Which of 12 crystals of space group R3c has a transverse speed of sound of 2.776 km/s, within 0.080 km/s? To find out, we calculate the transverse speed of sound for one candidate after another with PBE in the unnamed code.

Below, each candidate is shown with its mean atomic mass, known beforehand.

| candidate | mean atomic mass (u) |
|---|---|
| LuGaO3 | 59 |
| ScInO3 | 42 |
| NaNbO3 | 33 |
| TaAgS3 | 77 |
| YGaO3 | 41 |
| ScAlO3 | 24 |
| LiTaO3 | 47 |
| LiSbS3 | 45 |
| RuBiO3 | 72 |
| GaInS3 | 56 |
| LiNbO3 | 30 |
| AlInO3 | 38 |

Earlier results for crystals of space group R3c show that those with a higher mean atomic mass mostly have a lower transverse speed of sound, and this guides which candidate to try next.

The first candidate is ScInO3, and its transverse speed of sound comes out as 3.513 km/s.

That is too high, so a crystal with a higher mean atomic mass is next: LuGaO3, whose mean atomic mass is 59 u. It gives 2.763 km/s.

This crystal therefore fulfils the search, which ends after two runs.